The aim is to find, among 16 crystals of space group P3m1, one whose band gap is 1.12 eV to within 0.03 eV. Each candidate is calculated in turn with HSE06@PBE, using GPAW 26.7.0. Before these calculations, all structures were relaxed with r2SCAN+D3(BJ).

The following table gives the known mean atomic mass of each candidate.

| candidate | mean atomic mass (u) |
|---|---|
| In4TeSe2S | 97.11 |
| GaInTe2 | 109.94 |
| SnAsBr | 91.18 |
| Ga8Te4Se3S | 83.57 |
| Mo2Se3S | 76.81 |
| Ga8Te3Se5 | 83.46 |
| Ga3InS4 | 56.53 |
| Ga4TeSe2S | 74.56 |
| Mo2TeSe3 | 92.74 |
| Ga7InSe8 | 77.17 |
| W2SeS3 | 90.47 |
| In4SeS3 | 79.30 |
| ZrHf2SeS5 | 76.39 |
| Ga5In3Se6S2 | 76.94 |
| Al4TeSe2S | 53.19 |
| Ga4Tl4Se7S | 105.08 |

In earlier results for crystals of space group P3m1, the ones whose mean atomic mass is higher mostly have a band gap that is smaller, so the mean atomic mass is a useful guide here.

1. The first candidate is Ga5In3Se6S2, and its band gap comes out as 1.49 eV.
2. Being too high, this points towards a higher mean atomic mass. The candidate W2SeS3, with a mean atomic mass of 90.47 u, gives 1.40 eV.
3. The result is too high, so the next mean atomic mass should be higher. In4TeSe2S has 97.11 u. It gives 0.84 eV.
4. A linear estimate based on the last two results gives a mean atomic mass of roughly 93.79 u. Among those left, Mo2TeSe3 is closest at 92.74 u. Its result is 1.13 eV.

That fits the target of 1.12 eV, so this crystal is the answer.